The question is which of 13 crystals that contain zirconium has a formation energy of −1.375 eV/atom, within 0.100 eV/atom. The formation energy is calculated with r2SCAN in VASP, one candidate at a time. Earlier calculations give the mean nearest-neighbour distance of each candidate, as listed in the table below.

```json
[
  {"candidate": "KLaZrTiO6", "structure": "I-4", "mean nearest-neighbour distance (Å)": 2.109},
  {"candidate": "ZrTi2O6", "structure": "Immm", "mean nearest-neighbour distance (Å)": 2.078},
  {"candidate": "ZrPtRuSi2", "structure": "I-4m2", "mean nearest-neighbour distance (Å)": 2.481},
  {"candidate": "BaZr2PbO6", "structure": "Pmm2", "mean nearest-neighbour distance (Å)": 2.191},
  {"candidate": "Sr2Zr3SnO9", "structure": "P4/mmm", "mean nearest-neighbour distance (Å)": 2.243},
  {"candidate": "Zr3Hf2N5", "structure": "I4/mmm", "mean nearest-neighbour distance (Å)": 2.257},
  {"candidate": "Zr2NbAl9", "structure": "C2/m", "mean nearest-neighbour distance (Å)": 2.738},
  {"candidate": "Zr2N", "structure": "rutile", "mean nearest-neighbour distance (Å)": 2.270},
  {"candidate": "ZrTi3Pd4Sn4", "structure": "P-43m", "mean nearest-neighbour distance (Å)": 2.684},
  {"candidate": "ZrTiO4", "structure": "C2/m", "mean nearest-neighbour distance (Å)": 1.954},
  {"candidate": "ZrTi2WSi4", "structure": "Pmm2", "mean nearest-neighbour distance (Å)": 2.561},
  {"candidate": "ZrRuSi", "structure": "Ima2", "mean nearest-neighbour distance (Å)": 2.578},
  {"candidate": "BaZr2PbO6", "structure": "I-42m", "mean nearest-neighbour distance (Å)": 2.230}
]
```

Earlier results for crystals that contain zirconium point to a tendency for the formation energy to be higher when the mean nearest-neighbour distance is larger, and the search makes use of this. The crystal Zr3Hf2N5 comes first, and its formation energy turns out to be −1.987 eV/atom. That is too low, so a crystal with a larger mean nearest-neighbour distance is chosen next: Zr2N, whose mean nearest-neighbour distance is 2.270 Å. It gives −1.421 eV/atom. With this the result falls inside the tolerance, which identifies the crystal that was looked for.